We search 9 crystals with the rock-salt structure for one with a band gap of 3.0 eV within 0.1 eV, calculating the band gap with HSE06@PBE in GPAW 26.7.0 for one candidate at a time. The structures come from a prior relaxation with PBEsol.

For every candidate, the mean atomic mass is already known and appears in the following table.

| candidate | mean atomic mass (u) |
|---|---|
| MgSe | 51.6 |
| MgS | 28.2 |
| SrS | 59.8 |
| GeTe | 100.1 |
| CdS | 72.2 |
| MgO | 20.2 |
| AgCl | 71.7 |
| YN | 51.5 |
| RbH | 43.2 |

For crystals with the rock-salt structure, earlier results link a higher mean atomic mass to a smaller band gap in most cases, which directs the search. The search begins with MgO, which yields 6.5 eV. Since the result is too high, the next candidate has a higher mean atomic mass. For AgCl (71.7 u), we obtain 2.3 eV. The last two results place the target at a mean atomic mass of about 63.1 u on a straight line. Nearest among the remaining crystals is SrS (59.8 u), which gave 3.5 eV. Search terminated without result. From the results so far and the search rule, the sought crystal should have a mean atomic mass between 59.8 u and 71.7 u. None of the untried candidates falls in this interval. Closest value obtained: 3.5 eV, for SrS.